# Target volume per atom for Ta3NbC4 (R-3m): search over biaxial strain in the (0001) plane

The aim is to find the biaxial strain in the (0001) plane at which Ta3NbC4 (R-3m) has a volume per atom of 11.25 Å³, to within 0.03 Å³. Calculations use LDA in VASP. Only the settings -1.5, 0, +1.5 and +3 % can be computed, and the search is restricted to them.

At 0 %, the first result is 10.84 Å³. Setting +3 % is tried next and gives 11.24 Å³. The choice follows from the last result being too low, since stretching a crystal usually gives it more volume. The result is close enough to 11.25 Å³, and no further runs are needed.